# Picking out one of the crystals that contain palladium by its Young's modulus

The task is to pick, from 12 crystals that contain palladium, one with a Young's modulus of 35.4 GPa, allowing 8.0 GPa either way. The Young's modulus of each candidate is calculated with SevenNet-l3i5 in SevenNet, one at a time.

Earlier calculations already give the volume per atom of each candidate, as listed in the following table.

```
candidate,volume per atom (Å³)
Fe3Co10Pd (P3m1),10.8
Ag3Pd3Sn2 (Pmm2),17.7
Ga2Pd3Sn2 (Cm),19.4
Co12PdIr3 (P-6m2),12.2
Mn2AgPdAs2 (P-4m2),16.6
CrPd3Rh5 (Imm2),14.5
Ca2MgPdPt (Imm2),22.8
CuPd5Sn6 (P-3m1),20.5
VPd3 (Cu3Au type),14.9
Cu5PdSn2 (Pmm2),14.8
TiV3Co2Pd2Si4 (Pm),13.3
PdIrRe6 (P-6m2),14.9
```

Among crystals that contain palladium, earlier results show that the Young's modulus is mostly lower when the volume per atom is larger. This guided which candidate we tried. First we calculate VPd3, which gives 176.6 GPa. This is too high, so we next take a crystal with a larger volume per atom: Ga2Pd3Sn2, whose volume per atom is 19.4 Å³. It gives 44.3 GPa. The last two results define a straight line, which meets the target at a volume per atom of about 19.7 Å³. Of the remaining candidates, CuPd5Sn6 with 20.5 Å³ is nearest to this, and it gives 40.0 GPa. With this result the crystal meets the requirement, and the search stops.